Screening crystals that contain manganese for a given Fermi velocity

We searched 12 crystals that contain manganese for a Fermi velocity of 4.179 ×10⁵ m/s within 0.100 ×10⁵ m/s, calculating one candidate at a time with PW91 in GPAW.

From earlier calculations, the candidates have the following mean nearest-neighbour distances:

```
candidate   structure  mean nearest-neighbour distance (Å)
MnInNi2       Heusler                                 2.62
NbMnRu2       Heusler                                 2.68
NbMn2Al       Heusler                                 2.60
Mn2SeS           P3m1                                 2.47
MnNi3      Cu3Au type                                 2.52
Mg2MnIn       Heusler                                 2.96
MnRh2Sn       Heusler                                 2.73
MnGa           P4/mmm                                 2.65
MnNi2Ge       Heusler                                 2.52
MnZn        CsCl type                                 2.59
MnInCu2       Heusler                                 2.69
MnB2           P6/mmm                                 1.91
```

Among crystals that contain manganese, a larger mean nearest-neighbour distance has mostly gone with a higher Fermi velocity in earlier results. The choice follows this. The first candidate is Mn2SeS, with a Fermi velocity of 1.532 ×10⁵ m/s. Below the target, hence Mg2MnIn next, whose mean nearest-neighbour distance of 2.96 Å is larger. Result: 5.224 ×10⁵ m/s. The last two results, joined by a straight line, suggest a mean nearest-neighbour distance of roughly 2.82 Å. The remaining candidate nearest to it, MnRh2Sn at 2.73 Å, yields 4.201 ×10⁵ m/s. That is within tolerance. This crystal is the one looked for, and the search ends.